## Search for the biaxial strain in the (001) plane that gives Sc3InN4 (C2/c) the wanted effective hole mass

Using VASP with r2SCAN, a series of runs for Sc3InN4 (C2/c) was made to locate the biaxial strain in the (001) plane that gives an effective hole mass of 0.52 mₑ to within 0.01 mₑ. Runs are restricted to -1.5, 0, +1.5 and +3 %.

The search begins at 0 %, where the result is 0.60 mₑ. One value that is too high does not indicate how the setting should change, so +1.5 % is tried next and gives 0.55 mₑ. A straight line through the last two runs reaches the target at about +2.4 %. The nearest available setting is +3 %, which gives 0.52 mₑ. With this value inside the tolerance, the search is complete.